Calculations with PBEsol in VASP 6.6.1 are used to find a pressure for ZrZn2 (cubic Laves). At that setting, the lattice parameter a should equal 7.150 Å within 0.007 Å. The choice of setting is limited. A run can be made at 0, 2.5, 5 and 7.5 GPa only.

A first calculation at 2.5 GPa yields 7.237 Å. The current value is too high. We recall that pressure usually shortens the lattice parameters. This points to 5 GPa as the next setting, and the calculation gives 7.192 Å. The last two runs define a straight line. It meets the target at roughly 7.3 GPa. The closest setting available is 7.5 GPa, with a result of 7.150 Å. This lies within the tolerance of the target, so the search ends.